At which pressure does the volume per atom of KScTi2O6 (I-42m) come to 10.599 Å³, within 0.030 Å³? Calculations with CHGNet 0.3.0 in the chgnet package are used to answer this. Runs can be performed at 0, 3, 6 and 12 GPa, and at no other setting.

Starting at 0 GPa, the calculation returns 11.285 Å³. It is known that pressure lowers the volume per atom. As the value was too high, the search moved to 3 GPa, and the result was 11.096 Å³. A linear estimate based on the last two runs points to about 10.9 GPa, and the nearest available setting, 12 GPa, yields 10.614 Å³. This is within the tolerance, and the search was stopped after three runs.

All runs are collected in the following table in the order of execution.

```
pressure (GPa)  volume per atom (Å³)
0                             11.285
3                             11.096
12                            10.614
```